**Which biaxial strain in the (0001) plane gives the target volume per atom for NbW2C2N (P3m1)**

Using UPET with PET-OMat-S, I looked for the biaxial strain in the (0001) plane at which the volume per atom of NbW2C2N (P3m1) came to 10.986 Å³, allowing a deviation of 0.030 Å³. I was limited to runs at 0, +1, +2 and +3 %, so no intermediate settings were tried.

At 0 %, the first result was 10.798 Å³. The result so far was too low, and stretching a crystal usually gives it more volume. That pointed to +1 % as the next setting, which gave 10.973 Å³. The result was within the tolerance, which ended the search after two runs.